The search covers 10 crystals that contain oxygen, with the goal of a density of 6.611 g/cm³ to within 0.200 g/cm³. Candidates are calculated one by one with PBEsol+U as implemented in Quantum ESPRESSO. The mean atomic mass of each candidate is already known and is listed in the table below.

| candidate | mean atomic mass (u) |
|---|---|
| HfTiPb2O6 (P4mm) | 73.7 |
| ScZnGaO4 (R3m) | 34.9 |
| SiGeO4 (Cmmm) | 27.5 |
| LiScO2 (R-3m) | 21.0 |
| InCuO2 (P6_3/mmc) | 52.6 |
| LaTaGe2O8 (I-4m2) | 49.4 |
| PbTiO3 (P4mm) | 60.6 |
| K2ZnO2 (Immm) | 35.1 |
| TiGe2O6 (C2) | 32.1 |
| CaTiO3 (R3m) | 27.2 |

In earlier results for crystals that contain oxygen, those with a higher mean atomic mass mostly had a higher density. The search relies on this trend when choosing candidates.

The first candidate is PbTiO3, whose density comes out as 8.101 g/cm³. The value exceeds the target. The next choice is LaTaGe2O8, which has a lower mean atomic mass of 49.4 u, and the calculation gives 6.504 g/cm³. The search is complete: LaTaGe2O8 gives 6.504 g/cm³, close enough to 6.611 g/cm³, after two runs.